TASK calculations in GPAW are used to find the biaxial strain in the (111) plane at which CdS (zinc blende) has a band gap of 2.37 eV, to within 0.01 eV. Structures were relaxed beforehand with r2SCAN. The available settings are 0, +1, +2 and +3 %, and no runs can be made at other values.

Starting at 0 %, the result is 2.55 eV.
First run at an extreme setting: the value is too high. All remaining settings lie on one side of it. Next is +1 %, with a result of 2.48 eV.
From a linear estimate, the target lies at about +2.6 %. Running the nearest setting, +3 %: 2.33 eV.
The last two points put the target near +2.5 % on a straight line. Run at +2 %, the nearest available, gives 2.40 eV.
Result of the search: no suitable setting. The neighbouring settings +2 % and +3 % give results on either side of 2.37 eV, both outside the tolerance. +2 % comes closest, with 2.40 eV. On a straight line between the two results, 2.37 eV is reached at about +2.4 %.